At which biaxial strain in its plane does MoTeSe (single layer) have a minimum direct gap of 1.00 eV, within 0.02 eV? The calculations below, done with LDA in SIESTA 5.4.2, answer this. The setup allows runs at 0, +1.2, +2.4 and +4.8 % and at no other settings.

I started at 0 %, which gives 1.40 eV. With the first run at the limit of the range giving a value that was too high, every remaining setting lies on one side of it. Next in line was +2.4 %, which gave 1.18 eV.

A straight line through the last two runs reaches the target at about +4.4 %. The nearest available setting is +4.8 %, which gives 1.00 eV. This lies within the tolerance of the target, which ends the search.

The runs above, in the order they were done:

| strain (%) | minimum direct gap (eV) |
|---|---|
| 0 | 1.40 |
| 2.4 | 1.18 |
| 4.8 | 1.00 |